The pressure needed for a given lattice parameter c of YGa2N3 (Cm)

Calculations with PBE in SIESTA 5.4.2 are used to find at which pressure the lattice parameter c of YGa2N3 (Cm) equals 8.0174 Å, within 0.0060 Å. Calculations are available only at 0, 2.5, 5 and 7.5 GPa.

At 0 GPa, the first calculation gives 8.1041 Å.

The value found up to this point is too high. Pressure usually shortens the lattice parameters, so the search moves to 2.5 GPa, where the result is 8.0596 Å.

On a straight line through the last two runs, the target falls at roughly 4.9 GPa. The next run is therefore at 5 GPa, which gives 8.0172 Å.

Since the value is now within the tolerance, no further runs are needed. The search took three runs in all.